Screening crystals that contain silicon for a target band gap

There are 9 crystals that contain silicon. We need one with a band gap of 4.35 eV within 0.30 eV. Each candidate is run separately with HSE06 in VASP. The crystal structures were relaxed beforehand with PBEsol.

The table lists the known mean atomic mass of each candidate.

| candidate | structure | mean atomic mass (u) |
|---|---|---|
| Si3PbC4 | P3m1 | 42 |
| Ba2Si | antifluorite | 101 |
| TiSi2SnO8 | I-4m2 | 29 |
| WSiGe2O8 | P3m1 | 40 |
| Y2Si2O7 | C2/m | 31 |
| Ti3SiO8 | P2/m | 25 |
| SiO2 | Pnma | 20 |
| Si2GeC | I-42d | 35 |
| HfTiSi2O8 | I-4m2 | 34 |

Earlier results on crystals that contain silicon are used here. In that group, the band gap is mostly smaller where the mean atomic mass is higher.

Y2Si2O7 is calculated first and gives 6.66 eV.

Too high, so we look for a higher mean atomic mass. Si3PbC4 has 42 u. It gives 1.25 eV.

A straight line through the last two results puts the target at a mean atomic mass of about 36 u. Of those left, Si2GeC comes nearest (35 u). It gives 1.11 eV.

The run on Si2GeC did not follow the mean atomic mass trend. The result moved away from the target. The search goes on. Since the value is too low, a candidate with a lower mean atomic mass is chosen. HfTiSi2O8 (34 u) gives 4.24 eV.

This is the crystal in question, and the search is done.